**Finding the biaxial strain in the (100) plane that gives TiSi3O8 (Cmmm) a chosen volume per atom**

Runs with PET-OMAD-S in UPET 0.3.1 are used to find the biaxial strain in the (100) plane that brings the volume per atom of TiSi3O8 (Cmmm) to 8.254 Å³, within 0.020 Å³. The choice is limited to -2.4, -1.6, -0.8 and 0 %, since runs are possible only there.

Starting at 0 %, the value is 8.468 Å³.

So far the result is too high, and stretching a crystal usually gives it more volume. The search therefore continues with -1.6 %, giving 8.259 Å³. That is close enough to 8.254 Å³. The search needed two runs in all.